### Finding the share of As replaced by Sb that gives AlAs (zinc blende) the wanted volume per atom

I looked for the share of As replaced by Sb that brings the volume per atom of AlAs (zinc blende) to 25.31 Å³, within 0.30 Å³, using PBE in VASP. Keep in mind that runs are only possible at 0, 25, 50, 75 and 100 %, so the answer has to be one of those settings.

The first setting tried is 75 %, which gives 28.47 Å³. Too high. With only one point it isn't clear which way to move, so I tried 100 % next and got 30.25 Å³.

Drawing a straight line through the last two results puts the target at roughly 31 %. The closest available setting, 25 %, gives 25.14 Å³. That meets the target: 25 % gives 25.14 Å³, against 25.31 Å³, after three runs.